The question: at which biaxial strain in the (001) plane does the volume per atom of FeP4 (C2/c) reach 14.2 Å³, within 0.1 Å³? Calculations with PET-OMat-S in UPET answer it. Runs are available only at -4.5, -3, -1.5 and 0 %.

The first run, at 0 %, gives 14.5 Å³. At this point the value is too high. A known fact helps here: stretching a crystal usually gives it more volume. It points the search toward -1.5 %. The value for -1.5 % is 14.2 Å³. That result is close enough to the target of 14.2 Å³. The search stops here.